Target: a band gap of 1.227 eV, within 0.100 eV. Candidates: 11 crystals of space group P2_1. Method: PBEsol in GPAW 26.7.0, one candidate per run. Structural relaxation was done in advance, with r2SCAN.

Known beforehand for all candidates is the mean atomic mass, given here:

| candidate | mean atomic mass (u) |
|---|---|
| HfMoO4 | 56.41 |
| NaAgGeS3 | 49.95 |
| ZrGeO4 | 37.98 |
| SiGeN2O | 28.95 |
| ZrHfO4 | 55.62 |
| WMoO6 | 46.97 |
| SiGeAs2O | 53.31 |
| SiGeO4 | 27.45 |
| Ba2SnPbS4 | 91.10 |
| ZrTiO4 | 33.85 |
| SiGeP2O | 35.73 |

Among crystals of space group P2_1, a higher mean atomic mass has mostly gone with a smaller band gap in earlier results. The search uses this as a guide. For SiGeN2O, the first candidate, the band gap is 3.895 eV. Above target, so the next candidate is HfMoO4, with a higher mean atomic mass of 56.41 u. It gives 0.000 eV. Fitting a straight line to the last two points places the target near a mean atomic mass of 47.76 u. WMoO6, with 46.97 u, is nearest among those left and yields 1.158 eV. This crystal is the one sought, and the search stops after three runs.